Here is a search problem. Which of these 14 crystals of space group I4/mmm has a mean nearest-neighbour distance of 3.056 Å to within 0.050 Å? We answer it with MACE 0.3.16 at the MACE-MPA-0 level, one candidate after another.

The table below gives the mean atomic mass of each candidate, which is known beforehand.

| candidate | mean atomic mass (u) |
|---|---|
| GdC2 | 60.42 |
| Rb2K2Br2O | 60.71 |
| ZrRu2N3 | 55.90 |
| Co2NiCu | 60.03 |
| GaPb2 | 161.37 |
| AsP4 | 39.76 |
| Na2La2Si3O10 | 33.41 |
| Pb4Bi2O | 180.39 |
| Cr4Al3 | 41.28 |
| Sn4PbTe4S | 122.45 |
| TaNi2Si2 | 70.90 |
| SnPb4Se5 | 134.24 |
| CoNiPt2 | 126.95 |
| Sc2In2As3N | 69.79 |

To choose the next candidate, we use a trend from earlier results for crystals of space group I4/mmm: where the mean atomic mass is higher, the mean nearest-neighbour distance is mostly larger too.

First up is Rb2K2Br2O, with a result of 2.914 Å.

Since the result is too low, TaNi2Si2 comes next. Its mean atomic mass of 70.90 u is higher. The calculation gives 2.348 Å.

So TaNi2Si2 did not behave as the rule of thumb predicts. The mean atomic mass does not tell the whole story, but we continue the search. Being below the target, the result points to a higher mean atomic mass. For SnPb4Se5 (mean atomic mass 134.24 u), the calculation gave 3.073 Å.

So this crystal is the one we were looking for.